To pin down the pressure at which ZnSe (zinc blende) had a width of the top valence band of 2.61 eV, within 0.02 eV, a series of PBE runs was made in the unnamed plane-wave code. Only a fixed set of settings was available for the simulations: -2, -1, 0, 0.3, 0.7, 1.5, 3, 5, 7.5 and 10 GPa.

The initial run was made at 0 GPa and gave 2.50 eV. The first value was too low. Without knowing which way to move, we ran a second calculation at 0.7 GPa, which gave 2.56 eV.

Fitting a straight line to the last two runs gave an estimate of about 1.28 GPa. The closest available setting was 1.5 GPa, and it yielded 2.62 eV. That was close enough to 2.61 eV, and the search ended after three runs.